Candidates for a given band gap from crystals that contain zirconium

The question is which of 10 crystals that contain zirconium has a band gap of 0.891 eV, within 0.040 eV. The band gap is calculated one candidate at a time with rSCAN in VASP. The atomic positions and cell shapes were taken from a prior PBE+D3(BJ) relaxation.

For every candidate, the mean atomic mass is known in advance. It is listed below.

| candidate | structure | mean atomic mass (u) |
|---|---|---|
| ZrHf3Te4Se2S2 | Cm | 113 |
| Zr2TeSe3 | P-3m1 | 91 |
| ZrHfSe4 | P2/m | 98 |
| ZrMo2O8 | P-3m1 | 37 |
| ZrNbSn4Se6S6 | P3m1 | 74 |
| ZrS2 | CdI2 type | 52 |
| ZrSeS | P-3m1 | 67 |
| ZrPtS4 | P2/m | 69 |
| ZrW3Se4S4 | P-6m2 | 91 |
| ZrHf3Te4S4 | Cm | 105 |

The choice of candidates follows a trend seen in earlier results for crystals that contain zirconium. In these, a higher mean atomic mass usually comes with a smaller band gap. The search begins with ZrPtS4, which gives a band gap of 0.745 eV. This is too low. A crystal with a lower mean atomic mass is next: ZrSeS, with 67 u. It gives 0.313 eV. Contrary to expectation, ZrSeS moved the result away from the target. The mean atomic mass is only a rough guide. With the result below the target, we turn to a lower mean atomic mass. The candidate ZrS2 has a mean atomic mass of 52 u and gives 0.914 eV. This matches the target of 0.891 eV within the tolerance. It is the crystal that was sought.